The candidates are 16 crystals that contain aluminium. The goal is a mean nearest-neighbour distance of 2.49 Å, within 0.02 Å. We calculate the mean nearest-neighbour distance of one candidate after another, with MS2 in GPAW. The candidates and their known mean atomic mass are listed here.

```
candidate            mean atomic mass (u)
Al2AsP (P-4m2)                       40.0
AlSbP2 (P-4m2)                       52.7
AlGaInSb2As (Cm)                     88.3
AlBN2 (P-4m2)                        16.5
Al2SbAs (P-4m2)                      62.7
AlP (zinc blende)                    29.0
GaAlP2 (I-42d)                       39.7
Al2GaAsP2 (P3m1)                     43.4
Al2Ga3InP3N3 (P31m)                  42.7
Al2GaSbP2 (P3m1)                     51.2
AlInP2 (P3m1)                        50.9
AlAs (NiAs type)                     51.0
Zr3Al3C5 (P6_3/mmc)                  37.7
AlGaAg2Se4 (I-4)                     78.5
Al2GaInAs3P (Pm)                     61.8
AlInAsP (P3m1)                       61.9
```

We choose by mean atomic mass. For crystals that contain aluminium, a higher mean atomic mass has mostly gone with a larger mean nearest-neighbour distance.

1. Start with AlP. The result is 2.37 Å.
2. That is too low. So a crystal with a higher mean atomic mass is next: Zr3Al3C5, with 37.7 u. It gives 2.14 Å.
3. The rule of thumb did not hold for Zr3Al3C5. Its result moved away from the target. The mean atomic mass is not all that counts. The search goes on. Next, AlInAsP was chosen for its higher mean atomic mass of 61.9 u, since the previous value was too low. It yields 2.48 Å.

The result meets 2.49 Å. This is the crystal we sought, found after three runs.